# Identification of a crystal of prescribed transverse speed of sound among crystals of the CsCl type

Among 13 crystals of the CsCl type, a crystal with a transverse speed of sound of 2.0 km/s (tolerance 0.1 km/s) is sought. Candidates are calculated one after the other with PET-OMat-S using UPET.

The volume per atom of each candidate is known from earlier calculations and is listed in the following table.

| candidate | volume per atom (Å³) |
|---|---|
| CePt | 22.812 |
| RuGe | 13.984 |
| TiNi | 13.560 |
| MnFe | 11.085 |
| TiCu | 14.551 |
| AlNi | 12.016 |
| YCu | 20.908 |
| ZrCu | 17.399 |
| AlRu | 13.569 |
| FeRu | 12.958 |
| TiFe | 12.884 |
| MnRu | 13.409 |
| YAu | 23.399 |

Among crystals of the CsCl type, those with a larger volume per atom have mostly been found to have a lower transverse speed of sound. The choice is guided accordingly.

The search is begun with RuGe, for which 2.5 km/s is obtained.

As the value lies above the target, ZrCu is selected, having a larger volume per atom of 17.399 Å³. It gives 1.8 km/s.

Since the result is too low, a smaller volume per atom is required. The candidate TiCu (14.551 Å³) gives 2.4 km/s.

On the basis of the results obtained and the rule by which the search was guided, the wanted crystal is expected to have a volume per atom between 14.551 Å³ and 17.399 Å³. No untried candidate falls within this range, and the search is therefore closed without a match. The closest result, 1.8 km/s, was obtained for ZrCu.